The search covers 11 crystals that contain nickel. Its aim is a mean nearest-neighbour distance of 2.70 Å, within 0.02 Å. Each step is one calculation with PBE in VASP 6.6.1. Already known for all candidates is the mean atomic mass. It appears in the table.

```
candidate   structure  mean atomic mass (u)
NiO         rock salt                 37.35
Al6NiCu         P-6m2                 35.52
CoNiCuSn       P2_1/m                 74.97
Ni3Ag           Fm-3m                 70.99
Al4NiRhIr2       P4mm                 81.75
BaNi2GeSn        I4mm                 89.21
FeNi2Ge        P4/mmm                 61.47
Zr2InCdNi        Cmmm                 93.67
Co3Ni4Cu3        P4mm                 60.22
MnFeNi             Cm                 56.49
FeNiB              Cm                 41.78
```

For crystals that contain nickel, the mean atomic mass and the mean nearest-neighbour distance tend to rise together. A higher mean atomic mass usually means a larger mean nearest-neighbour distance. The search uses this pattern. The first candidate is Co3Ni4Cu3. Its mean nearest-neighbour distance comes out as 2.48 Å. A result that is too low calls for a higher mean atomic mass. The candidate Al4NiRhIr2 has 81.75 u. It yields 2.57 Å. This is below the target. The next candidate should have a higher mean atomic mass. The choice is Zr2InCdNi (93.67 u), which gives 2.69 Å. This crystal meets the target of 2.70 Å. The search ends here.